**A target volume per atom among crystals of four elements**

Problem: which of 12 crystals of four elements has a volume per atom of 33.251 Å³, within 0.800 Å³? The volume per atom is calculated with PBE in VASP, one candidate at a time.

The table below gives the known mean atomic mass of each candidate.

```
candidate           mean atomic mass (u)
Cd8TeSe3S4 (Pm)                     87.0
Cd4Fe2Te3Se3 (Pm)                   98.4
Al2Ga2InSb5 (Cm)                    91.7
AlGaIn2Sb4 (Pm)                    101.7
Y2Sc3In2N7 (Imm2)                   45.7
La2YScO6 (P3m1)                     50.8
Sr2MgBiO6 (Fm-3m)                   50.5
Sr2MgIrO6 (Fm-3m)                   48.8
MnFeCo2Ni4 (Pmm2)                   57.9
Zn3Cd3Se2S4 (P3m1)                  68.3
ZrHfTi2O8 (I-4)                     41.1
ZrHfPt6B (P4mm)                    161.2
```

For crystals of four elements, earlier results indicate that the volume per atom is mostly larger where the mean atomic mass is higher. The choice of candidates follows this trend.

First candidate: Y2Sc3In2N7, with 12.921 Å³.

Since the value is below the target, we move to a higher mean atomic mass and take AlGaIn2Sb4, whose mean atomic mass is 101.7 u. The result is 33.203 Å³.

This crystal meets the target 33.251 Å³ within the tolerance, so it is the one sought. The search ends after two runs.